This section determines which biaxial strain in the (001) plane brings the density of Cu4AgPt (Pm) to 12.038 g/cm³ within 0.010 g/cm³, using PBEsol in VASP. Calculations are available only at -0.5, 0, +0.5 and +1 %.

Beginning at +0.5 %, the calculation returns 11.884 g/cm³. It is known that stretching a crystal usually lowers its density. Given a result that is too low, the search continued with -0.5 %, which gave 12.033 g/cm³. The result is close enough to 12.038 g/cm³ to lie within the tolerance, so the search stops here.